This search covers 10 crystals of two elements. The aim is a Debye temperature of 406.41 K, within 10.00 K, calculated with MACE-MPA-0 in MACE 0.3.16, one crystal after another. Earlier calculations give the mean nearest-neighbour distance for each candidate, listed in the table below.

```
candidate,structure,mean nearest-neighbour distance (Å)
CuAu,P4/mmm,2.724
NiSi,P2_13,2.354
Co2Cu,P-3m1,2.481
YPb3,Cu3Au type,3.454
FeAu7,Fm-3m,2.920
NbPt3,P6_3/mmc,2.818
CoPd5,C2/m,2.735
Nb3Al,R-3m,2.809
Cu5Pt,C2/m,2.604
AuS,rock salt,2.636
```

Earlier results for crystals of two elements show that those with a larger mean nearest-neighbour distance mostly have a lower Debye temperature. This guides the choice of candidates.

Starting candidate CuAu. Result: 207.81 K. Since the value is too low, we try NiSi, which has a smaller mean nearest-neighbour distance (2.354 Å). Result: 476.42 K. The linear estimate from the last two results points to a mean nearest-neighbour distance near 2.450 Å. The closest remaining candidate is Co2Cu, at 2.481 Å. Result: 463.83 K. Since the value is too high, we try Cu5Pt, which has a larger mean nearest-neighbour distance (2.604 Å). Result: 312.70 K. End of search: four runs give no match. Going by the rule and the results, the wanted crystal needs a mean nearest-neighbour distance from 2.481 Å to 2.604 Å. The remaining candidates all lie outside that window, and Co2Cu comes closest with 463.83 K.